The question here is which of 12 crystals that contain arsenic reaches an estimated Vickers hardness of 5.5 GPa, give or take 0.1 GPa. We calculated the estimated Vickers hardness one candidate at a time, using MACE-MPA-0 in MACE 0.3.16. Earlier calculations give us the bulk modulus of each candidate, listed in the following table.

```json
[
  {"candidate": "AlIn2As2P (Imm2)", "bulk modulus (GPa)": 67.0},
  {"candidate": "Al3AsPN (Cm)", "bulk modulus (GPa)": 94.4},
  {"candidate": "Al3AsP2 (I-4m2)", "bulk modulus (GPa)": 93.4},
  {"candidate": "Ga3InSb3As (Amm2)", "bulk modulus (GPa)": 46.4},
  {"candidate": "Al3Ga2As3P2 (Cm)", "bulk modulus (GPa)": 83.0},
  {"candidate": "Ga4In4Sb3As5 (P3m1)", "bulk modulus (GPa)": 49.2},
  {"candidate": "Ga3BAs4 (P-43m)", "bulk modulus (GPa)": 72.1},
  {"candidate": "Al4GaAs3P2 (I-4m2)", "bulk modulus (GPa)": 85.8},
  {"candidate": "In3AsPN (Pm)", "bulk modulus (GPa)": 72.0},
  {"candidate": "Ga4InAs5 (R3m)", "bulk modulus (GPa)": 57.6},
  {"candidate": "Ga2In4As3P3 (Cm)", "bulk modulus (GPa)": 61.6},
  {"candidate": "Al2In4B2Sb3As5 (Amm2)", "bulk modulus (GPa)": 55.1}
]
```

Our choice was guided by earlier results for crystals that contain arsenic, where those with a higher bulk modulus mostly also have a higher estimated Vickers hardness.

The first candidate is Ga2In4As3P3, and its estimated Vickers hardness comes out as 4.1 GPa. The value is below the target, so we picked Al3Ga2As3P2, which has a higher bulk modulus (83.0 GPa). Its result is 5.9 GPa. Since this is too high, the next candidate should have a lower bulk modulus. We chose Ga3BAs4 (72.1 GPa) and got 5.6 GPa. That is close enough, so this is the one.